At which pressure does the maximum zone-centre phonon frequency without LO shift of Cs2AgBiBr6 (Fm-3m) come to 205.62 cm⁻¹, within 2.00 cm⁻¹? This is determined by calculations with PBEsol in VASP 6.6.1. Runs can only be made at the following settings: 0, 1.5, 3 and 4.5 GPa.

The initial calculation is made at 4.5 GPa and returns 218.42 cm⁻¹. Setting 3 GPa was chosen next. The first run, at the end of the available range, had given a value above the target, which leaves only settings on one side. The run with 3 GPa gives 205.73 cm⁻¹. That meets the target of 205.62 cm⁻¹ within the set tolerance, so no further runs are needed.